## A target volume per atom among crystals of space group P4/mmm that contain carbon

There are 11 crystals of space group P4/mmm that contain carbon to choose from. We look for one with a volume per atom of 11.41 Å³, within 0.20 Å³, calculating one candidate at a time with PBEsol in the unnamed code. The mean atomic mass of every candidate is already known. The table lists it.

| candidate | mean atomic mass (u) |
|---|---|
| Ti6ZnAlC2 | 40 |
| ZrHfSiC | 77 |
| TiCrCN | 31 |
| ScTaC2 | 62 |
| VCrCN | 32 |
| ZrVSiC | 46 |
| Mn6AlAgC2 | 49 |
| Mn6AlAuC2 | 58 |
| HfTiPC | 67 |
| Mn6AlCuC2 | 44 |
| ZrTiC2 | 41 |

Earlier results for crystals of space group P4/mmm that contain carbon show that those with a higher mean atomic mass mostly have a larger volume per atom. This trend guides the choice of the next candidate.

For HfTiPC, the first candidate, the calculation yields 13.96 Å³. The result exceeds the target. We therefore turn to Mn6AlAgC2, whose mean atomic mass of 49 u is lower. Its value is 11.14 Å³. This is too low, so a crystal with a higher mean atomic mass comes next. It is Mn6AlAuC2, with a mean atomic mass of 58 u, and it gives 11.11 Å³. For Mn6AlAuC2, the value moved the wrong way. So the mean atomic mass does not decide the matter alone. The search proceeds. The next candidate, ScTaC2, has a higher mean atomic mass of 62 u, since the last result was too low. It gives 11.29 Å³. This value is close enough to the target of 11.41 Å³. The search among the crystals ends here.